We search for the strain along [001] under uniaxial stress at which the band gap of Si5SnC6 (Cm) reaches 2.02 eV within 0.01 eV, using PBE calculations in GPAW 26.7.0 with local orbitals. The available settings are limited to -0.75, 0, +0.75 and +1.5 %.

Our starting point is 0 %, with a result of 1.97 eV. Since one run alone does not reveal the direction and the value is too low, we try +0.75 % next and obtain 1.93 eV. A straight line through the last two runs reaches the target at about -0.94 %. The nearest available setting is -0.75 %, which gives 2.02 eV. This satisfies the tolerance, and the search concludes.